The task is to find, among 14 crystals of four elements, one with a band gap of 1.5 eV, to within 0.2 eV. Each candidate needs its own PBE0@PBE calculation in GPAW 26.7.0. Before these calculations, another method, PBEsol, relaxed the structures. Here is the known mean atomic mass of each candidate.

```
candidate    structure  mean atomic mass (u)
BaSrZr2O6         Amm2                  50.3
BaNa3Sr2P3        Amm2                  52.7
Al2InSb2As       I-4m2                  81.2
AlGaInSb3           Cm                  96.1
MgZnIn4O8        F-43m                  48.4
BaSrBi4O12        P2/m                  69.6
LaYAl2O6           R-3                  37.8
Cs2Pb2Br5Cl       Fmm2                 111.5
SiGeSn2O8         Imm2                  38.8
SrZrGa2O6          R32                  41.4
La2YAl3O9         Cmmm                  39.4
SiGeSn2O8          I-4                  38.8
HfZn2PbO6           R3                  61.2
MgZnCd2Se4      P222_1                  78.8
```

Earlier results for crystals of four elements show that a higher mean atomic mass mostly goes with a smaller band gap. We use this to choose the next candidate. You start with MgZnIn4O8, which gives 3.9 eV. The value is too high. Next is Al2InSb2As, whose mean atomic mass of 81.2 u is higher, and the result is 1.6 eV. The value is close enough to 1.5 eV, so this crystal is the answer.